### Density of SrZnCuGe2 (I-4m2) as a function of biaxial strain in the (001) plane

For SrZnCuGe2 (I-4m2), the question is which biaxial strain in the (001) plane gives a density of 6.527 g/cm³ within 0.010 g/cm³. Each run is a PBEsol calculation in Quantum ESPRESSO. Calculations are available only at -0.75, 0, +0.75 and +1.5 %.

The first run, at 0 %, gives 6.459 g/cm³. The current result is too low, and stretching a crystal usually lowers its density. The search therefore moves to -0.75 %. This gives 6.522 g/cm³. With this run the target of 6.527 g/cm³ is reached within the tolerance, after two runs in all.